**Screening of single layers that contain iodine for a target effective hole mass**

This section describes a search among 12 single layers that contain iodine for an effective hole mass of 0.290 mₑ (tolerance 0.060 mₑ). Candidates were calculated sequentially with PBE in GPAW.

Earlier calculations provide the minimum direct gap for every candidate. These values are collected in the following table.

```
candidate  minimum direct gap (eV)
GeI2                          2.55
SnI2                          2.43
BiSbI6                        2.46
LaLuGeI2                      0.58
ZnCdI4                        2.28
AuI                           2.31
LuBiI6                        3.03
PbI2                          2.84
SbI3                          2.36
InI                           2.14
AsI3                          2.32
Cd2PI                         0.58
```

Previous results for single layers that contain iodine show a general tendency for the effective hole mass to be larger when the minimum direct gap is larger, and candidates were chosen with this in mind.

Starting with AuI, the calculated effective hole mass is 0.443 mₑ. As the result exceeds the target, we turned to InI, whose minimum direct gap is smaller (2.14 eV). The calculated value is 0.288 mₑ. This crystal is therefore the one sought, and the search ends here.